Which of 12 point defects in crystals that contain indium has a substitution energy of 1.0 eV, to within 0.1 eV? Candidates are calculated one after another with PET-OMat-S+D3(BJ) in UPET 0.3.1.

The table below shows the change in volume per atom of each candidate, as obtained in earlier calculations.

| candidate | crystal structure | defect | change in volume (%) |
|---|---|---|---|
| In3SbP2 | P3m1 | S-doped, cell of 24 atoms | -2.116 |
| InP | zinc blende | Sb-doped, cell of 32 atoms | 2.043 |
| Li2AlInS4 | I-4 | Ga-doped, cell of 32 atoms | -1.616 |
| AlInS3 | R3c | Sb-doped, cell of 30 atoms | 2.842 |
| InSb3Te4Se2 | P1 | S-doped, cell of 30 atoms | -0.323 |
| InCuSe2 | I-42d | Fe-doped, cell of 32 atoms | 0.565 |
| YSc3InN5 | I4mm | C-doped, cell of 50 atoms | 0.508 |
| InAgO2 | R-3m | Cd-doped, cell of 28 atoms | 0.435 |
| Ga4InAs3P2 | R3m | Pb-doped, cell of 40 atoms | 0.607 |
| In2O3 | R-3c | Zn-doped, cell of 30 atoms | -1.048 |
| ScAlIn2N4 | P-42m | Si-doped, cell of 32 atoms | -1.086 |
| GaInSeS | R3m | Pb-doped, cell of 28 atoms | 1.128 |

Among point defects in crystals that contain indium, earlier results indicate that a larger change in volume per atom mostly goes with a higher substitution energy. The choice of candidates follows this trend. Calculated first, Ga-doped Li2AlInS4 gives a substitution energy of -0.3 eV. With the value too low, S-doped InSb3Te4Se2 is chosen next for its larger change in volume per atom of -0.323 %. The calculation returns 0.0 eV. Too low. The search turns to Pb-doped Ga4InAs3P2, whose change in volume per atom of 0.607 % is larger, and finds 1.1 eV. With this result inside the tolerance, the crystal sought has been found after three runs.